Calculations (PBE, GPAW 26.7.0) are used to find at which biaxial strain in the (001) plane the density of Ta3Al5 (Pmmm) equals 8.436 g/cm³, to within 0.020 g/cm³. Runs are possible only at the following settings: -2, -1, 0, +1 and +2 %.

Starting at +1 %, a value of 8.480 g/cm³ is found. The value so far is too high. Since stretching a crystal usually lowers its density, the next setting was taken on the side this indicates: +2 %, which gave 8.401 g/cm³. Neither +1 % nor +2 % gives a result within the tolerance, although the target of 8.436 g/cm³ lies between their results and no setting exists between the two. Closest result: 8.401 g/cm³, for +2 %. The target would be reached at about +1.6 % on a straight line between the two results.